Screening point defects in crystals that contain phosphorus by maximum gap near the Fermi level

We look for a maximum gap near the Fermi level of 1.17 eV, within 0.04 eV, among 12 point defects in crystals that contain phosphorus. One crystal is calculated at a time. The method is PBEsol, and the program is VASP 6.6.1.

The following values of the distance to the site's neighbours were calculated earlier. There is one per candidate.

```
candidate   crystal structure                                           defect  mean distance to neighbours (Å)
Al3GaAs2P2                 Cm                       Ti-doped, cell of 32 atoms                           2.4356
Al3As2P                  P3m1                                         8.33% Sn                           2.6020
GaAlP2                  P-4m2                       Si-doped, cell of 32 atoms                           2.2829
AlIn2P3                  P3m1                       Zn-doped, cell of 24 atoms                           2.3519
AlIn3As3P                P3m1                       Cd-doped, cell of 32 atoms                           2.5557
Ga5InP6                  P3m1                       Cd-doped, cell of 36 atoms                           2.4972
GaP                     I-4m2  25% Zn, +1.5% biaxial strain in the (001) plane                           2.3472
Be2SiGeP4                 I-4                       Sb-doped, cell of 32 atoms                           2.4318
BaCuSi2P3              P2_1/m                       Pb-doped, cell of 28 atoms                           2.6275
CaCd2P2                 P-3m1                       Sn-doped, cell of 30 atoms                           2.9038
KAg2PS4                 I-42m                                         12.5% Mg                           2.4809
InP               zinc blende                       Sn-doped, cell of 32 atoms                           2.5871
```

Earlier results for point defects in crystals that contain phosphorus show a trend. Those with a larger distance to the site's neighbours mostly have a smaller maximum gap near the Fermi level. This trend guides the choice of candidates.

First, Cd-doped AlIn3As3P is calculated. It gives 0.30 eV. This lies below the target. Next is Si-doped GaAlP2, whose distance to the site's neighbours is smaller, at 2.2829 Å. Its result is 1.36 eV. The linear estimate for the distance to the site's neighbours is about 2.3318 Å. Of the remaining crystals, GaP with 25% Zn is closest, at 2.3472 Å. The value is 1.18 eV. This crystal meets the target. No further candidates were checked.